This section describes how I searched 8 crystals of space group R3m for a density of 5.11 g/cm³ (within 0.05 g/cm³), computing the density for each candidate in turn with PET-MAD-S 1.6+D3(BJ) in UPET.

The mean atomic mass of each candidate is already known and is listed in the following table.

```
candidate    mean atomic mass (u)
Ga7Sb4P3                     76.3
AlGa3In3P7                   57.0
ZnIn2S4                      60.5
AlGa3In3Sb7                 102.4
AlGa3In3As7                  78.9
Al3In2N5                     38.1
MgHgTeSe                    107.9
Al2O3                        20.4
```

I picked the next candidate using a trend seen in earlier results for crystals of space group R3m, where those with a higher mean atomic mass mostly also have a higher density.

Starting with AlGa3In3Sb7, I obtain 5.47 g/cm³. To bring the result down, I turned to AlGa3In3As7, which has a lower mean atomic mass of 78.9 u. Its result is 5.28 g/cm³. The last two results, joined by a straight line, point to a mean atomic mass of about 57.9 u. Among those left, AlGa3In3P7 is closest, at 57.0 u. It yields 4.25 g/cm³. A straight line through the last two results puts the target at a mean atomic mass of about 75.3 u. Of the remaining candidates, Ga7Sb4P3 comes nearest (76.3 u), and it gives 5.14 g/cm³. For Ga7Sb4P3, I obtain 5.14 g/cm³, which satisfies the target after four runs.